**CdPbTe2 (I4/mcm): the pressure that gives the wanted density**

The aim is a density of 8.6 g/cm³ for CdPbTe2 (I4/mcm), within 0.1 g/cm³. The pressure required is searched for with PBE in GPAW. No settings other than 0, 1.5, 3 and 4.5 GPa were considered in the runs.

The search is started at 0 GPa, which gives 7.8 g/cm³. It is known that pressure raises the density. As the current value is too low, 3 GPa is run next and gives 8.3 g/cm³.

A straight line through the last two runs reaches the target at about 4.8 GPa. The nearest available setting, 4.5 GPa, gives 8.6 g/cm³. This is within the tolerance, and the search is ended.